The question was which of 14 crystals that contain silicon had an effective hole mass of 1.35 mₑ, within 0.09 mₑ. The effective hole mass was calculated for one candidate at a time with PBEsol in VASP. Prior to these calculations, PBE had been used to relax the crystal structures. Earlier calculations had provided the band gap for every candidate. These values are given in the following table.

| candidate | band gap (eV) |
|---|---|
| Mg4SiGe3N8 (P1) | 2.872 |
| HfSiGeSnO8 (P-1) | 1.853 |
| Mg2SiGeO6 (R3) | 4.338 |
| Si7SnC8 (Pm) | 1.395 |
| Zn2SiSnO6 (R3) | 1.768 |
| SiO2 (P4_12_12) | 5.483 |
| Mg2SiGeN4 (Pc) | 3.182 |
| Si2GeSnO8 (Cmmm) | 2.148 |
| TiSiO4 (I4_1md) | 1.503 |
| SiGe3O8 (C2) | 3.551 |
| HgSiO3 (C2/m) | 0.367 |
| Si3Ge3N8 (Imm2) | 1.984 |
| HfSi2SnO8 (Cmmm) | 2.479 |
| Si2SnC3 (Cm) | 0.827 |

In selecting candidates, I relied on the trend found earlier for crystals that contain silicon: those with a larger band gap mostly showed a larger effective hole mass.

1. First, Mg2SiGeN4 was calculated, with a result of 1.66 mₑ.
2. As the result lay above the target, HfSi2SnO8 was taken next for its smaller band gap of 2.479 eV, and it gave 1.55 mₑ.
3. The last two results, joined by a straight line, pointed to a band gap of about 1.201 eV. The nearest remaining candidate, Si7SnC8 with 1.395 eV, gave 0.66 mₑ.
4. Based on a linear estimate from the last two results, the target corresponded to a band gap of about 2.235 eV. Next came Si2GeSnO8, the nearest remaining candidate (2.148 eV), which gave 1.35 mₑ.

With 1.35 mₑ, Si2GeSnO8 met the target, and the search ended after four runs.